Using optB88-vdW in CP2K, I look for the biaxial strain in the (0001) plane at which Al2O3 (R-3c) reaches a band gap of 6.45 eV, within 0.03 eV. All calculations start from structures relaxed with PBEsol. Runs are available at -0.75, 0, +0.75 and +1.5 % and at no other settings.

Run one, at 0 %: 6.30 eV.

That is too low, and one run does not show which way to go, so I try +0.75 %. It gives 6.07 eV.

Fitting a straight line to the last two runs, I expect the target near -0.49 %. The run at -0.75 %, the nearest option, gives 6.47 eV.

That is within the tolerance, so the search ends here.